The question is which of 11 crystals of space group Fd-3m reaches a density of 6.1 g/cm³, to within 0.4 g/cm³. Each candidate is calculated separately with PBE, using VASP.

The following table shows each candidate with its known mean atomic mass.

```
candidate  mean atomic mass (u)
Rh3O4                      53.2
LiRhO2                     35.5
CoPd                       82.7
AgAu                      152.4
Si3N4                      20.0
Co                         58.9
Y2Hf2O7                    58.8
WN2                        70.6
Ta2C                      124.6
CsOs2O6                    67.7
FeNiO2                     36.6
```

To decide which candidate to try, we use what is known about crystals of space group Fd-3m. Earlier results show that those with a higher mean atomic mass mostly have a higher density.

Candidate 1 is Y2Hf2O7, with a calculated density of 7.4 g/cm³. The result is above the target. The next choice is a crystal with a lower mean atomic mass: FeNiO2, at 36.6 u. It gives 6.2 g/cm³. This crystal meets the target of 6.1 g/cm³ within the tolerance. The search ends here, after two runs.